The question is which biaxial strain in the (0001) plane brings the strain normal to the plane of Co3Ni2Pd2 (R3m) to 0.584 % within 0.100 %. It is answered by runs with PBE in the unnamed code. The available settings are limited to -1.6, -0.8, +0.8 and +1.6 %.

The first run, at +0.8 %, gives −0.535 %. So far the value is too low. It is known that a crystal that is stretched in a plane usually gets thinner across it. This points to −0.8 % as the next setting. The result is 0.543 %. This meets the target of 0.584 %. The search took two runs.